The task was to identify which of 12 crystals that contain arsenic has a shear modulus of 26.52 GPa within 0.90 GPa. The shear modulus was computed successively for individual candidates with PBEsol in VASP. The mean nearest-neighbour distance of each candidate, known from earlier calculations, is listed in the following table.

```
candidate	structure	mean nearest-neighbour distance (Å)
CaHgAsI	Pmm2	2.74
MgSiAsP	I2_12_12_1	2.36
Na4MgZn3As4	I-42m	2.73
MgZnSi2As4	I-4	2.40
Al6Sb3As2P	P31m	2.48
Al5Sb3As2	I-4m2	2.56
AlGa2AsP2	P3m1	2.37
NbAs2	C2/m	2.60
Al5SbAs2P2	Imm2	2.45
Ca3AsCl3	Pm-3m	2.85
Al2GaSb2As	P3m1	2.56
Ga2In3Sb2As3	R3m	2.60
```

For crystals that contain arsenic, earlier results indicate that the shear modulus is mostly lower where the mean nearest-neighbour distance is larger. The search made use of this relation.

1. The first candidate, Al5Sb3As2, gives a shear modulus of 32.04 GPa.
2. With the value above the target, the search moved to NbAs2, a crystal with a larger mean nearest-neighbour distance (2.60 Å), which gives 98.35 GPa.
3. Contrary to the rule of thumb, the result for NbAs2 moved away from the target, indicating that the mean nearest-neighbour distance is not the only factor. To lower the result, we selected a crystal with a larger mean nearest-neighbour distance: Ca3AsCl3, at 2.85 Å. Its calculation yields 27.10 GPa.

With the tolerance met, this crystal is identified as the one sought.